### Screening films with (11-20) faces for a specified ionisation energy

To find a crystal with an ionisation energy of 5.72 eV, within 0.06 eV, among 14 films with (11-20) faces, the candidates are calculated successively with PBE in CP2K 2026.2. The crystal structures had been relaxed beforehand with PBEsol.

The table below lists the band gap of each candidate, taken from earlier calculations.

```
candidate        crystal structure    film  band gap (eV)
CdPbSeS(11-20)                 R3m   8.3 Å           1.70
Mg4SiGe(11-20)                R-3m  11.2 Å           0.16
Lu2BiP(11-20)                 R-3m   4.0 Å           0.71
GaInSbP(11-20)                 R3m   8.5 Å           0.99
AlBP2(11-20)                   R3m   5.3 Å           0.64
ScInN2(11-20)                 R-3m   6.5 Å           0.45
ZnSiN2(11-20)                  R3m   4.6 Å           1.09
Mg3ZnO4(11-20)                R-3m   4.5 Å           0.60
MgZnO2(11-20)                  R3m   9.7 Å           1.94
In3SbAsP(11-20)               P3m1   6.5 Å           0.42
Zn2TeS(11-20)                  R3m   4.0 Å           2.70
NaInS2(11-20)                 R-3m   7.6 Å           2.29
TlBiTe2(11-20)                R-3m   9.0 Å           0.61
CdPb3Te4(11-20)               R-3m   6.7 Å           0.25
```

Earlier results for films with (11-20) faces show that those with a larger band gap mostly have a higher ionisation energy, and this guides the choice of candidates.

The first calculation, for Mg3ZnO4(11-20), gives an ionisation energy of 4.35 eV.

Being too low, this value points to a crystal with a larger band gap. Zn2TeS(11-20), with 2.70 eV, is calculated next and gives 5.72 eV.

Accordingly, this is the crystal that was looked for, and no further candidates need be examined.